**Film height of SnO (single layer) as a function of biaxial strain in its plane**

The question is which biaxial strain in its plane brings the film height of SnO (single layer) to 2.366 Å, within 0.005 Å. It is answered with PBEsol in SIESTA 5.4.2. The data set covers -2, -1, 0, +1 and +2 % and no other settings.

At 0 %, the first run gives 2.380 Å. The result is above the target. A second run at +1 % shows the direction. It gives 2.354 Å. There is no setting within the tolerance. The target, 2.366 Å, lies between the results for 0 % and +1 %. No other setting falls between these two. Of the two, +1 % is closer, with 2.354 Å. A linear estimate for the target is about +0.5 %.